A target maximum zone-centre phonon frequency without LO shift among crystals of space group P6_3/mmc

We have 14 crystals of space group P6_3/mmc. We want one with a maximum zone-centre phonon frequency without LO shift of 163.5 cm⁻¹, give or take 10.0 cm⁻¹. Each candidate is calculated in turn with PBE in GPAW 26.7.0. Previous calculations already give one property for each candidate. That property is the volume per atom. The table shows it.

| candidate | volume per atom (Å³) |
|---|---|
| NaLiS2 | 19.89 |
| SrAuBi | 30.83 |
| AlInTe3 | 32.27 |
| Pd | 15.32 |
| K3P | 35.74 |
| NaLiSe2 | 23.30 |
| NaLiTe2 | 29.72 |
| Rh | 14.17 |
| ScInS3 | 23.51 |
| RbF | 28.52 |
| BaAl2P2 | 24.64 |
| K3Bi | 46.01 |
| In | 27.14 |
| Nb2BP | 14.15 |

Among crystals of space group P6_3/mmc, a larger volume per atom mostly goes with a lower maximum zone-centre phonon frequency without LO shift. Earlier results show this. It guides which candidate to try next. The search begins with ScInS3, which gives 394.4 cm⁻¹. The last result is too high. So the next candidate has a larger volume per atom: K3P, at 35.74 Å³. It gives 165.1 cm⁻¹. The target was 163.5 cm⁻¹. This crystal meets it, so the search stops here.